This workflow searches for the biaxial strain in the (001) plane that brings the minimum optical phonon frequency of YSc2InN4 (I-4m2) to 121.75 cm⁻¹ (tolerance 2.00 cm⁻¹). Each run is a PBEsol calculation in the unnamed plane-wave code. The workflow supports runs at the following settings only: -0.75, 0, +0.75 and +1.5 %.

At 0 %, the initial run yields 136.89 cm⁻¹. Too high. A single run cannot indicate the direction of change, so we try -0.75 % next, which gives 140.91 cm⁻¹.

That step was in the wrong direction. A run at +0.75 % instead returns 122.32 cm⁻¹. This meets the target of 121.75 cm⁻¹ within the tolerance, which concludes the search.